The question here is which of 12 point defects in crystals that contain oxygen has a change in volume per atom of 1.592 %, to within 0.100 %. We calculate the change in volume per atom for one candidate at a time with r2SCAN0 in the unnamed plane-wave code. The distance to the site's neighbours of each candidate is already known from earlier calculations and is listed below.

```
candidate,crystal structure,defect,mean distance to neighbours (Å)
Ca2PtO4,Pbam,"N-doped, cell of 28 atoms",1.988
CaNi4O8,R-3m,"S-doped, cell of 26 atoms",2.164
GeO2,P4_2/mnm,"Na-doped, cell of 48 atoms",2.078
InGaZnO4,R3m,"Fe-doped, cell of 49 atoms",1.948
LaGaS2O,Pbcm,"P-doped, cell of 40 atoms",2.253
Bi2SiO5,Cmc2_1,"Ge-doped, cell of 32 atoms",1.734
NbGaO4,C2/m,"Pb-doped, cell of 36 atoms",2.250
YGaO3,Pnma,"Zn-doped, cell of 40 atoms",2.016
Ba3V2O8,R-3m,3.12% P,2.215
WO3,P4/ncc,"Rh-doped, cell of 32 atoms",1.857
Ba3SrTa2O9,P6_3/m,"Se-doped, cell of 30 atoms",2.796
AlAgO2,Pna2_1,"Ga-doped, cell of 32 atoms",1.825
```

The choice is guided by earlier results for point defects in crystals that contain oxygen, in which candidates with a larger distance to the site's neighbours mostly have a larger change in volume per atom.

The first candidate is Zn-doped YGaO3, and its change in volume per atom comes out as 0.567 %. Since the value is too low, a crystal with a larger distance to the site's neighbours comes next. That is S-doped CaNi4O8, at 2.164 Å, and it yields 1.577 %. The result meets the target of 1.592 %, so this is the crystal we wanted.